Crystals of space group P-3m1: locating a target shear modulus

The target is a shear modulus of 28.79 GPa, within 4.00 GPa, among 11 crystals of space group P-3m1. Each candidate is calculated in turn with PET-OMAD-S, using UPET. From earlier calculations, the formation energy of every candidate is already known:

```
candidate     formation energy (eV/atom)
BaPb2As2                         -0.4113
InAu2Sn                          -0.2178
PdPtTe2                          -0.2745
SnPb2Te2S                        -0.3926
Sc3C2Cl                          -1.0721
Sc2GaN3                          -1.4402
Al2InPt                          -0.4265
CuAuSb2                          -0.0350
HfNb2                             0.0752
Zr3Hf3Al6C10                     -0.6125
NbAl2Ru3                         -0.6580
```

In earlier results for crystals of space group P-3m1, crystals whose formation energy is higher mostly had a lower shear modulus. The search follows this rule within the family.

For BaPb2As2, the first candidate, the calculation gives 10.09 GPa.

The value is below the target. A candidate with a lower formation energy, NbAl2Ru3 at -0.6580 eV/atom, gives 111.34 GPa.

A straight line through the last two results puts the target at a formation energy of about -0.4569 eV/atom. Of the remaining candidates, Al2InPt comes nearest (-0.4265 eV/atom) and gives 27.72 GPa.

The search ends here, since this crystal meets the target of 28.79 GPa.